Among 13 crystals of space group P4/mmm, we look for an elastic constant C33 of 242 GPa, within 2 GPa, and run MEAM in LAMMPS 22 Jul 2025 on one candidate at a time.

Earlier calculations give the mean nearest-neighbour distance of each candidate, as the table lists.

```
candidate	mean nearest-neighbour distance (Å)
Fe3CoNi2	2.4738
MnFe6Co	2.4751
MnFe2CoNi8	2.5055
MnFeCo6	2.5010
MnCo7	2.4339
Mn2FeNi	2.4789
MnFe2Ni3	2.4953
MnFe2Ni9	2.5078
MnFeCoNi5	2.4963
MnFeCo2	2.4468
Fe4Co3Ni	2.4675
Fe9Co5Ni2	2.4613
Fe8Co7Ni	2.4715
```

The choice follows a trend in earlier results for crystals of space group P4/mmm: a larger mean nearest-neighbour distance usually comes with a higher elastic constant C33.

1. Our first calculation, on MnCo7, returns 217 GPa.
2. The result falls short of the target. We therefore pick Fe9Co5Ni2, whose mean nearest-neighbour distance is larger at 2.4613 Å, and obtain 229 GPa.
3. A linear estimate from the last two results suggests a mean nearest-neighbour distance of about 2.4910 Å. Among those left, MnFe2Ni3 is nearest, at 2.4953 Å. Its result is 296 GPa.
4. From a linear estimate, the target lies at a mean nearest-neighbour distance of about 2.4679 Å. Among the candidates left, Fe4Co3Ni is closest with 2.4675 Å, giving 229 GPa.
5. A linear estimate from the last two results suggests a mean nearest-neighbour distance of about 2.4729 Å. Among those left, Fe3CoNi2 is closest with 2.4738 Å. Its result is 276 GPa.
6. A linear estimate from the last two results suggests a mean nearest-neighbour distance of about 2.4692 Å. Among those left, Fe8Co7Ni is closest with 2.4715 Å. Its result is 241 GPa.

The search therefore ends with this crystal after six runs.